## Which of the crystals that contain indium has the wanted volume per atom

Goal: find among 10 crystals that contain indium one with a volume per atom of 26.43 Å³ within 0.20 Å³. Candidates are calculated one after another using PBE+D3(BJ) in the unnamed plane-wave code.

The table lists the mean atomic mass of all candidates, known beforehand.

| candidate | structure | mean atomic mass (u) |
|---|---|---|
| GaInTeS | R3m | 86.1 |
| GaIn3Se3S | P3m1 | 85.4 |
| In2SeS2 | P-3m1 | 74.5 |
| In2Te3 | Immm | 122.5 |
| Zn3In2O6 | P3m1 | 47.4 |
| GaIn3SeS3 | Pm | 73.7 |
| Ga9In3TeSe2S9 | P31m | 64.4 |
| In2Te3 | R-3m | 122.5 |
| InAuBr4 | R-3m | 105.2 |
| InS | P6_3mc | 73.4 |

Among crystals that contain indium, a higher mean atomic mass mostly goes with a larger volume per atom. This is known from earlier results. The search uses it to pick candidates.

The search starts with Ga9In3TeSe2S9, which gives 24.04 Å³.

The value is too low, so the search moves to a higher mean atomic mass. In2SeS2 has 74.5 u, and its result is 27.07 Å³.

Linear estimate from the last two results: mean atomic mass of about 72.4 u. Nearest remaining candidate: InS, 73.4 u. Result: 26.30 Å³.

This is the crystal that was looked for. The search ends here.